**Screening films with (110) faces for a target electron affinity**

Among 9 films with (110) faces, the aim is to find one with an electron affinity of 4.65 eV, within 0.04 eV. The electron affinity is calculated with revPBE in SIESTA, one candidate at a time. The table below lists the mean nearest-neighbour distance for each candidate. These values come from earlier calculations.

```
candidate      crystal structure                    film  mean nearest-neighbour distance (Å)
BeTe(110)            zinc blende                   5.9 Å                                 2.44
Ga2AsN(110)                    –   8 Å, N at the surface                                 2.14
TiO2(110)                   C2/m                  10.7 Å                                 1.84
BP(110)              zinc blende                   6.4 Å                                 1.94
CuInS2(110)                I-42d                   7.9 Å                                 2.36
Ga2AsP(110)                    –   8 Å, P at the surface                                 2.43
GaAs(110)                      –  8 Å, As at the surface                                 2.49
CdBiS2Br(110)               C2/m                   7.8 Å                                 2.63
Ga2SbAs(110)                   –  8 Å, Sb at the surface                                 2.52
```

For films with (110) faces, the electron affinity has mostly decreased as the mean nearest-neighbour distance increased in earlier results. The choice of the next candidate follows this pattern.

First, CuInS2(110) is examined. Its electron affinity is 4.31 eV.

The target lies above this value. The next crystal should have a smaller mean nearest-neighbour distance, and Ga2AsN(110), at 2.14 Å, is chosen. Its result is 4.65 eV.

With this result the sought crystal is found. The search is complete.